# Which strain along [001] under uniaxial stress gives ZrTi3O8 (P-4m2) the wanted minimum direct gap

PBEsol calculations in VASP 6.6.1 are used to find at which strain along [001] under uniaxial stress the minimum direct gap of ZrTi3O8 (P-4m2) equals 2.178 eV, within 0.007 eV. Structures used here come from an earlier relaxation with PBE. Calculations can be carried out only at the following settings: -3, -1.5, 0, +1.5 and +3 %.

The search starts at 0 %, which gives 2.164 eV. Since the value is too low and a single run gives no direction, a second run follows at −1.5 %, giving 2.135 eV. This moved away from the target, so +1.5 %, on the other side, is tried next and gives 2.199 eV. Between the neighbouring settings 0 % and +1.5 % lies the target of 2.178 eV, but neither result is within the tolerance. The nearest result belongs to 0 %, at 2.164 eV. Interpolating linearly between the two gives about +0.6 % as the point where the target would be reached.